### Finding the strain along [100] under uniaxial stress at which LiGaO2 (P4/mmm) reaches a target band gap

For LiGaO2 (P4/mmm), the aim is to find the strain along [100] under uniaxial stress at which the band gap comes to 0.391 eV, within 0.007 eV, using PBE calculations in GPAW 26.7.0. Only the settings -3.6, -2.4, -1.2 and 0 % were available for the runs.

A first run is made at 0 % and gives 0.426 eV. A value that is too high at an end of the range leaves just one direction to go. So the search moves to -2.4 %. This run gives 0.346 eV. The last two runs, joined by a straight line, place the target at about -1.0 %. At -1.2 %, the nearest setting to that, the result is 0.392 eV. This is within the tolerance, so the search ends here.